The question is at what biaxial strain in the (001) plane the mean nearest-neighbour distance of Hf2TiWO8 (Pm) equals 2.0273 Å, give or take 0.0006 Å. Each run is a PET-OMat-S calculation in UPET. Keep in mind that runs are restricted to -2.4, -1.6, -0.8 and 0 %.

We start at 0 % and get 2.0389 Å.

We are too high at the moment. Since stretching a crystal usually moves its atoms apart, -0.8 % is the sensible next step. It comes out at 2.0349 Å.

The last two runs, joined by a straight line, point to about -2.32 %. So the next run is at -2.4 %, the nearest setting available, and it gives 2.0274 Å.

Good enough. The search is finished.